The task is to find the strain along [0001] under uniaxial stress that puts the band gap of La2SO2 (P-3m1) at 4.484 eV, with a tolerance of 0.007 eV. We calculate with HSE06@PBE, using GPAW. Structure relaxation was done separately, with PBEsol. The available settings are -2.4, -1.2, 0, +1.2 and +2.4 %. There are no runs at any other setting.

At 0 %, the result is 4.431 eV. +1.2 % next, since the result is too low and a single run shows no direction. It gives 4.394 eV.

Draw a straight line through the last two points: it hits the target near -1.7 %. We take -1.2 %, the closest setting, and get 4.462 eV. A straight line through the last two runs reaches the target at about -2.0 %. The nearest available setting is -2.4 %, which gives 4.487 eV. That is within the tolerance, so the search stops here.